The task: find the biaxial strain in the (0001) plane that gives GaIn3Se3S (P3m1) a minimum direct gap of 0.803 eV, within 0.030 eV. We calculate with PBE+D3(BJ) in VASP. Our data set gives results at -2, -1, 0 and +1 % only.

We begin with 0 %. This gives 0.456 eV. This is below the target. We do not yet know the direction, so a second run at -2 % follows. It yields 0.819 eV. This is close enough. We end the search here.